Which of 9 crystals that contain platinum has an effective hole mass of 0.211 mₑ, within 0.030 mₑ? The effective hole mass is calculated for one candidate at a time. The calculations use PBE+D3(BJ) in VASP. The minimum direct gap of every candidate is known from earlier calculations. Here they are.

```
candidate   structure  minimum direct gap (eV)
PtSn2Se5S          Cm                      0.8
Hf3PtS8          P2/m                      1.1
Pt2Sn2SeS7       P3m1                      1.2
PtSnSeS3           Pm                      0.9
ZrPtS4           P2/m                      0.8
HfPtS4           P2/m                      0.9
PtSn2SeS5          Cm                      1.2
ZrPtS4           P3m1                      1.2
Pt2Sn2SeS7         Cm                      1.2
```

Earlier results for crystals that contain platinum show a trend. Those with a larger minimum direct gap mostly have a larger effective hole mass. This guides the choice. Pt2Sn2SeS7 (Cm) is calculated first. The result is 0.583 mₑ. That is too high. So the next crystal should have a smaller minimum direct gap. The choice is Hf3PtS8, with a minimum direct gap of 1.1 eV. It gives 0.606 mₑ. This step went the wrong way. Hf3PtS8 was chosen for its minimum direct gap, but the result moved away. The minimum direct gap alone does not decide. The search continues. Since the result exceeds the target, we turn to a smaller minimum direct gap and take PtSnSeS3, with 0.9 eV, which gives 0.396 mₑ. The result is above the target. A crystal with a smaller minimum direct gap is needed. PtSn2Se5S has a minimum direct gap of 0.8 eV, and it gives 0.225 mₑ. That is close enough to 0.211 mₑ. So this crystal is the answer. It took four runs.